Using PBEsol in GPAW 26.7.0, we determined the pressure required for the density of NaF (rock salt) to equal 3.021 g/cm³ within 0.010 g/cm³. Runs are available at 0, 1.5, 3 and 4.5 GPa and at no other settings.

The first calculation, at 0 GPa, gave 2.805 g/cm³. The current result was too low, and given that pressure raises the density, the appropriate next setting was 3 GPa. This run returned 2.956 g/cm³. A linear estimate based on the last two runs places the target near 4.3 GPa. We therefore calculated at 4.5 GPa, the closest available setting, and obtained 3.022 g/cm³. The result is within the tolerance, and no further runs were needed. In total the search took three runs.